# Which biaxial strain in the (001) plane gives B2SbAs (P-4m2) the wanted maximum zone-centre phonon frequency without LO shift

This search looks for the biaxial strain in the (001) plane at which the maximum zone-centre phonon frequency without LO shift of B2SbAs (P-4m2) comes to 637.1 cm⁻¹, within 2.0 cm⁻¹, using PBE in GPAW. Our setup supports runs at -2, -1, 0, +1 and +2 % only.

Starting at 0 %, the calculation gives 658.7 cm⁻¹. Too high, and with only one run the right direction is unclear, so we probe -2 %, which returns 682.0 cm⁻¹.

A straight line through the last two runs reaches the target at about +1.9 %. The nearest available setting is +2 %, which gives 635.7 cm⁻¹. The result matches the target of 637.1 cm⁻¹ within the tolerance, and the search stops after three runs.